Here the search is over 14 single layers for an ionisation energy of 5.56 eV, allowing 0.07 eV. The calculations are done one at a time with PBE in GPAW 26.7.0. All structures used here come from an earlier relaxation with PBEsol.

Here is the band gap for each candidate, taken from earlier calculations:

| candidate | band gap (eV) |
|---|---|
| Sn4TeSe4S3 | 0.717 |
| Sc2TeSeS | 1.025 |
| SnSO4 | 4.402 |
| TaHgSeS2 | 1.642 |
| PdSeO3 | 1.187 |
| CrCl3 | 1.897 |
| CrBr3 | 1.667 |
| TiCrBr6 | 0.150 |
| Zr3HfSe6S2 | 0.305 |
| In2Sb4Te9 | 0.152 |
| CrI3 | 1.360 |
| SnS | 1.329 |
| BiSbTe2S | 0.809 |
| In2SbAsTe3Se3 | 0.462 |

Earlier results show that, for single layers, those with a larger band gap mostly have a higher ionisation energy. The choice of candidates follows this. Starting with TiCrBr6, the calculated ionisation energy is 4.96 eV. Since the result is too low, I moved to a crystal with a larger band gap, namely Sc2TeSeS (1.025 eV), which gives 5.59 eV. With this result the crystal counts as a match for 5.56 eV, and no further candidates need to be checked.